This brief records a search for the biaxial strain in the (111) plane that brings the band gap of ZnSe (zinc blende) to 1.02 eV, to within 0.01 eV, using PBEsol as implemented in FLEUR MaX-R8.1. The runs were restricted to -1, 0, +1 and +2 %, and no other settings can be evaluated.

Starting at 0 %, the value obtained is 1.25 eV.

This is too high. As a single run does not show which direction to take, a second run is made at −1 %. It gives 1.26 eV.

The change moved away from the target. The next run is therefore made on the opposite side, at +1 %, and yields 1.13 eV.

From the last two runs, a linear estimate puts the target at approximately +2.7 %. The nearest setting that can be used is +2 %, which gives 1.02 eV.

This meets the target within the tolerance. The search concludes after four runs.